Searching among crystals of space group Cm for a chosen effective hole mass

Which of 11 crystals of space group Cm has an effective hole mass of 3.35 mₑ, within 0.10 mₑ? The effective hole mass is calculated with LDA in GPAW, one candidate at a time. Relaxation of the crystal structures preceded these calculations and was carried out with r2SCAN+D3(BJ). Earlier calculations provide the band gap of each candidate, as listed below.

```json
[
  {"candidate": "Be2Br3Cl", "band gap (eV)": 5.12},
  {"candidate": "W2MoSe2S4", "band gap (eV)": 0.91},
  {"candidate": "Ga4Se3S", "band gap (eV)": 0.92},
  {"candidate": "Be2BrCl3", "band gap (eV)": 5.73},
  {"candidate": "ZrHf2Se4S2", "band gap (eV)": 0.49},
  {"candidate": "PtSn2Se5S", "band gap (eV)": 0.83},
  {"candidate": "Mo4Se5S3", "band gap (eV)": 0.81},
  {"candidate": "Ga6Te2Se3S", "band gap (eV)": 0.66},
  {"candidate": "AlIn7Te8", "band gap (eV)": 0.31},
  {"candidate": "AlIn7S8", "band gap (eV)": 0.81},
  {"candidate": "ZrHfSe3S", "band gap (eV)": 0.33}
]
```

For crystals of space group Cm, earlier work suggests a general tendency: where the band gap is larger, the effective hole mass is mostly larger as well. The search makes use of this.

The search starts with W2MoSe2S4, which gives 0.78 mₑ. The last result lies below the target, which points to a crystal with a larger band gap. Be2BrCl3, at 5.73 eV, produces 3.43 mₑ. This crystal is therefore the one sought, and the search ends here.